Searching crystals of space group C2/m for a chosen band gap

The question: which of 13 crystals of space group C2/m has a band gap of 2.5 eV, within 0.2 eV? The band gap is calculated with HSE06 in VASP, for one candidate at a time. The structures were relaxed beforehand with r2SCAN.

We start from the mean atomic mass, which is known for all candidates:

```json
[
  {"candidate": "AlGa2Ag3O6", "mean atomic mass (u)": 49},
  {"candidate": "Zr2HfSiO8", "mean atomic mass (u)": 43},
  {"candidate": "BaSbO3", "mean atomic mass (u)": 61},
  {"candidate": "Sc3AlN4", "mean atomic mass (u)": 27},
  {"candidate": "HfTi2SiO8", "mean atomic mass (u)": 36},
  {"candidate": "WAs2", "mean atomic mass (u)": 111},
  {"candidate": "Zn2CdC3N6", "mean atomic mass (u)": 30},
  {"candidate": "ScGaN2", "mean atomic mass (u)": 36},
  {"candidate": "RuSe4", "mean atomic mass (u)": 83},
  {"candidate": "Sc3In2N5", "mean atomic mass (u)": 43},
  {"candidate": "Ca3V2O8", "mean atomic mass (u)": 27},
  {"candidate": "Sn2Pb3Se5", "mean atomic mass (u)": 125},
  {"candidate": "MnH4Br2O2", "mean atomic mass (u)": 28}
]
```

Among crystals of space group C2/m, a higher mean atomic mass mostly goes with a smaller band gap. We use this to choose the next candidate.

1. Sn2Pb3Se5 comes first. Its band gap is 0.3 eV.
2. The result is below the target. We move to RuSe4, with a lower mean atomic mass of 83 u. Its result is 0.0 eV.
3. This goes the wrong way. RuSe4 breaks the rule of thumb, which shows that the mean atomic mass alone does not decide. The search continues. A lower mean atomic mass should bring the value up. So we try ScGaN2, at 36 u. The result is 2.4 eV.

That is the crystal we wanted. It took three runs.